Which of 13 crystals that contain silver comes to an elastic constant C12 of 61.0 GPa, within 2.0 GPa, was determined through successive LDA calculations in CP2K 2026.2, one candidate per run. Earlier calculations give the volume per atom for each candidate, as shown below.

| candidate | structure | volume per atom (Å³) |
|---|---|---|
| Ag2Te | antifluorite | 23.421 |
| GaCd2AgS4 | I-42m | 22.392 |
| CdAg | CsCl type | 17.710 |
| GaCd2AgSe4 | I-42m | 25.610 |
| ZnCuAgGeS4 | I-4 | 18.952 |
| YInAg2Se4 | I-4 | 27.497 |
| YAgO2 | P6_3/mmc | 15.696 |
| AgSbI4 | P3m1 | 32.650 |
| GaAgSe2 | I-42d | 23.775 |
| Ag2HgSnSe4 | I-42m | 26.619 |
| AlCuAg | P3m1 | 14.177 |
| Al2CuAgTe4 | I-42m | 27.874 |
| GaAgTe2 | I-42d | 29.391 |

The choice was guided by earlier results for crystals that contain silver, in which a larger volume per atom usually accompanied a lower elastic constant C12. The initial candidate, GaCd2AgSe4, has a calculated elastic constant C12 of 54.2 GPa. Since the value falls short of the target, the next candidate is GaAgSe2, whose volume per atom is smaller at 23.775 Å³. Its result is 59.9 GPa. This crystal is therefore the one that was sought, and the search ended there.